We searched for the share of In replaced by Al that gave ScInN2 (Cm) a volume per atom of 11.88 Å³, within 0.10 Å³. The calculations used SevenNet-0 in SevenNet. We could run the calculations at 0, 33.3, 66.7 and 100 % and at no other settings.

First we tried 100 %. That gave 10.16 Å³. The first run had used the setting at one end of the range. Its result was too low. Only settings on one side were left. The next was 66.7 %. It gave 10.77 Å³. From the last two runs, a straight line gave about 6 %. We took 0 %, the closest available. It gave 12.26 Å³. One result at 0 % was on one side and one at 66.7 % on the other. We ran at 33.3 %, between them, and got 11.58 Å³. The target of 11.88 Å³ fell between the results for 0 % and 33.3 %. These were neighbours among the settings. Neither came within the tolerance. The search found no setting. The nearest result was 11.58 Å³, for 33.3 %. A linear estimate put the target at about 19 %.